One candidate at a time, PBEsol calculations in Quantum ESPRESSO give the heat capacity at 300 K of 10 crystals of space group R-3m that contain oxygen, until one reaches 18.66 J/(K·mol of atoms) within 0.10 J/(K·mol of atoms). For each candidate, the mean nearest-neighbour distance is already known from previous calculations:

| candidate | mean nearest-neighbour distance (Å) |
|---|---|
| KLaO2 | 2.5436 |
| BaHgO2 | 2.1403 |
| NaCoO2 | 2.0244 |
| KYO2 | 2.4087 |
| GaCuO2 | 1.8802 |
| KScO2 | 2.2755 |
| CaMgO2 | 2.2201 |
| CuRhO2 | 1.8770 |
| LaOF | 2.4429 |
| NaYO2 | 2.3373 |

For crystals of space group R-3m that contain oxygen, previous calculations show a trend: the mean nearest-neighbour distance and the heat capacity at 300 K mostly rise together. A larger mean nearest-neighbour distance therefore suggests a higher heat capacity at 300 K.

Starting with BaHgO2, we obtain a heat capacity at 300 K of 21.87 J/(K·mol of atoms). To lower the result, we choose GaCuO2, whose mean nearest-neighbour distance of 1.8802 Å is smaller. The calculation gives 19.48 J/(K·mol of atoms). Since the value exceeds the target, CuRhO2 follows, with a smaller mean nearest-neighbour distance of 1.8770 Å. It yields 18.67 J/(K·mol of atoms). This result lies within the tolerance, which identifies the crystal being searched for.